Among 9 crystals that contain terbium, a crystal is sought whose density of states near the Fermi level equals 3.021 states/eV per atom to within 0.080 states/eV per atom. Candidates are calculated one after the other with PBEsol in VASP.

Earlier calculations provide the mean nearest-neighbour distance for each candidate, as given in the following table.

```json
[
  {"candidate": "TbTe", "structure": "rock salt", "mean nearest-neighbour distance (Å)": 3.074},
  {"candidate": "TbZn2Ga", "structure": "Heusler", "mean nearest-neighbour distance (Å)": 2.838},
  {"candidate": "TbSe", "structure": "rock salt", "mean nearest-neighbour distance (Å)": 2.870},
  {"candidate": "TbNi2B2C", "structure": "I4/mmm", "mean nearest-neighbour distance (Å)": 1.845},
  {"candidate": "TbZn2Al", "structure": "Heusler", "mean nearest-neighbour distance (Å)": 2.840},
  {"candidate": "TbZn2Ge", "structure": "Heusler", "mean nearest-neighbour distance (Å)": 2.869},
  {"candidate": "TbCo2Ni3", "structure": "Cmmm", "mean nearest-neighbour distance (Å)": 2.437},
  {"candidate": "TbLuFe4", "structure": "F-43m", "mean nearest-neighbour distance (Å)": 2.631},
  {"candidate": "TbInAs", "structure": "P-6m2", "mean nearest-neighbour distance (Å)": 2.899}
]
```

The choice is guided by earlier results for crystals that contain terbium, in which those with a larger mean nearest-neighbour distance mostly also have a higher density of states near the Fermi level.

The first candidate is TbZn2Ga, whose density of states near the Fermi level comes out as 1.883 states/eV per atom. As the value falls short of the target, the next candidate is chosen with a larger mean nearest-neighbour distance. This is TbTe (3.074 Å), which yields 4.167 states/eV per atom. A straight line through the last two results puts the target at a mean nearest-neighbour distance of about 2.956 Å. Of the remaining candidates, TbInAs comes nearest (2.899 Å), and it gives 3.046 states/eV per atom. This crystal is therefore the one sought, and the search ends.